The question here is at which pressure the lattice parameter c of AlGaIn2AsP3 (Pmm2) reaches 5.685 Å, within 0.004 Å. We answer it with r2SCAN calculations in the unnamed code. The available settings are limited to 0, 1, 2 and 3 GPa.

The first run, at 0 GPa, gives 5.753 Å. Our current value is too high, and pressure usually shortens the lattice parameters. The search therefore moves to 2 GPa, which gives 5.705 Å. Drawing a straight line through the last two results, we expect the target near 2.8 GPa. We take the closest available setting, 3 GPa, and get 5.683 Å. This lies within the tolerance around the target of 5.685 Å, and the search stops after three runs.